We search for the pressure that brings the volume per atom of MgNi3O4 (Pm-3m) to 8.71 Å³. The tolerance is 0.01 Å³. All runs use PBEsol in VASP. We can run at 0, 1.5, 3 and 6 GPa. No other settings are possible.

The search begins with a run at 0 GPa, which gives 8.83 Å³.

So far the result is too high. Since pressure lowers the volume per atom, the next run uses 3 GPa. The result is 8.71 Å³. The result lies within the tolerance. No further runs are needed.